A target density among crystals that contain nickel

I have 9 crystals that contain nickel to choose from and want one with a density of 7.603 g/cm³, within 0.090 g/cm³. The density is calculated with r2SCAN in VASP 6.6.1, candidate by candidate. I do not need to calculate the mean atomic mass. It is known for all candidates and listed here.

| candidate | mean atomic mass (u) |
|---|---|
| NiGe (P6/mmm) | 65.7 |
| Ni3IrSiGe3 (Pm) | 76.8 |
| Ni3IrSi8 (P4/mmm) | 49.4 |
| ZnNiPd2 (P4/mmm) | 84.2 |
| NiPtSi2 (Pmn2_1) | 77.5 |
| In3Ni2Cu (Cmmm) | 87.6 |
| ZrHf2NiSi4 (Pm) | 77.4 |
| HfNiGe2 (Pmn2_1) | 95.6 |
| NiPtSi2 (P4mm) | 77.5 |

Earlier results for crystals that contain nickel show that those with a higher mean atomic mass mostly have a higher density. I use this to guide my choice. I begin the search with Ni3IrSiGe3 and obtain a density of 9.370 g/cm³. Too high, so the next candidate should have a lower mean atomic mass. I pick NiGe, with 65.7 u, which gives 7.844 g/cm³. That is too high, so I turn to a crystal with a lower mean atomic mass: Ni3IrSi8, whose mean atomic mass is 49.4 u. It gives 6.069 g/cm³. Here the search comes to an end with no crystal found. Everything I have computed, read together with the rule I followed, points to a mean atomic mass between 49.4 u and 65.7 u. None of the candidates I have left untried lies there. The closest value came from NiGe, with 7.844 g/cm³.